To find the share of As replaced by Sb at which Ga5As3N2 (C2) has a lattice parameter c of 8.2659 Å (within 0.0200 Å), I ran PBEsol calculations in VASP 6.6.1. The set of possible settings is fixed: 0, 33.3, 66.7 and 100 %.

Starting at 66.7 %, the result is 8.4111 Å. Too high, and one result says nothing about the direction. The next run, at 33.3 %, gives 8.2616 Å. That result is within the tolerance of the target, which ends the search. Interpolated, the exact target of 8.2659 Å corresponds to about 34.3 %.